**Tuning the biaxial strain in the (0001) plane to reach a chosen minimum direct gap in TiPBr (P3m1)**

Which biaxial strain in the (0001) plane brings the minimum direct gap of TiPBr (P3m1) to 1.805 eV? We accept anything within 0.001 eV. To find out, we run G0W0@PBE in VASP 6.6.1. The atoms were not relaxed in these runs. That step had been done before, with PBE+D3(BJ). There are runs at -1.5, -1, -0.5 and 0 %. Those are the only settings we can use.

Start with -1.5 %. The value comes out at 1.803 eV.

At the extreme setting used first, the computed value is too low. The remaining settings lie on a single side, and -1 % is taken next. It gives 1.805 eV. This is close enough to 1.805 eV. We are done, after two runs.